The aim is to find the biaxial strain in the (0001) plane at which GeSn3Te3Se (R3m) has a mean nearest-neighbour distance of 2.831 Å, to within 0.002 Å. Calculations were carried out with PBEsol in VASP. The setting may take the values -3, -2, -1 and 0 % and no others.

At 0 %, the initial calculation yields 2.850 Å. So far the value is too high. It is known that stretching a crystal usually moves its atoms apart. The search therefore continues with -1 %, and the result is 2.843 Å. A straight line through the last two runs reaches the target at about -2.7 %. The nearest available setting, -3 %, gives 2.817 Å. From a linear estimate based on the last two runs, about -1.9 % is expected to give the target. The calculation is therefore run at -2 % and returns 2.832 Å. The run at -2 %, giving 2.832 Å, lies within the tolerance, which ends the search after four runs.